The aim was to find which of 13 crystals of two elements had a density of 3.505 g/cm³, within 0.500 g/cm³. The density was calculated with PW91 in SIESTA 5.4.2, one candidate at a time.

Each candidate was listed with its mean atomic mass, which was known beforehand.

```
candidate   structure  mean atomic mass (u)
MoSi2          I4/mmm                  50.7
Li3As           Fm-3m                  23.9
TaNb3           Pm-3n                 114.9
W3Mo             Cmmm                 161.9
SnO2           P6_222                  50.2
InAu2        P6_3/mmc                 169.6
HfSi             Cmmm                 103.3
Mn3Si      Cu3Au type                  48.2
Pt2Si           P-62m                 139.4
ZnRe        CsCl type                 125.8
SiGe        NiAs type                  50.4
TiSi2        fluorite                  34.7
FeS2             Pnnm                  40.0
```

Earlier results for crystals of two elements had shown that those with a higher mean atomic mass mostly had a higher density. This guided the choice of candidates.

1. The search started with Pt2Si, for which the result was 15.458 g/cm³.
2. The result exceeded the target, and Li3As, whose mean atomic mass was 23.9 u, was chosen for its lower mean atomic mass. It gave 2.715 g/cm³.
3. A straight line through the last two results put the target at a mean atomic mass of about 31.1 u. Of the remaining candidates, TiSi2 (34.7 u) came nearest and gave 3.211 g/cm³.

With this result, the crystal that had been sought was found after three runs.